## Searching crystals that contain oxygen for a given band gap

Consider 17 crystals that contain oxygen. Using PW91 in GPAW, we calculate the band gap candidate by candidate until one reaches 6.3 eV within 0.2 eV. Before these calculations, the structures were relaxed with PBEsol, a different method. The mean atomic mass is already known for every candidate and is listed in the table below.

| candidate | structure | mean atomic mass (u) |
|---|---|---|
| MgZn3O4 | P3m1 | 36 |
| ZnCoO3 | R-3 | 34 |
| HfVO4 | Pmc2_1 | 49 |
| HfTi2GeO8 | Pmm2 | 40 |
| AlSbSe2O2 | Cmmm | 56 |
| HfTiO4 | Cm | 48 |
| Zr2InTlO6 | Amm2 | 60 |
| LiGaO2 | Pna2_1 | 27 |
| ScFe2BiO6 | R3 | 46 |
| NaNbO3 | R3c | 33 |
| Y2HfTiO7 | Cm | 47 |
| Ba2TiPbO6 | P4/mmm | 63 |
| TiTa3O8 | P2/m | 60 |
| MnZnCd2O4 | P3m1 | 51 |
| KLi4TaO5 | P-1 | 30 |
| SiO2 | C222_1 | 20 |
| ZrHfSi2O8 | I-4m2 | 38 |

Earlier results for crystals that contain oxygen show that mean atomic mass and band gap mostly move in opposite directions, so that a higher mean atomic mass tends to go with a smaller value of band gap. We use this to guide the choice among the candidates. We start with HfTiO4, for which the calculation gives 3.1 eV. We are below the target and therefore move to a lower mean atomic mass. For KLi4TaO5, at 30 u, we find 4.6 eV. This is too low, so we turn to a crystal with a lower mean atomic mass: SiO2, whose mean atomic mass is 20 u. It gives 6.3 eV. SiO2 meets the target with 6.3 eV, after three runs.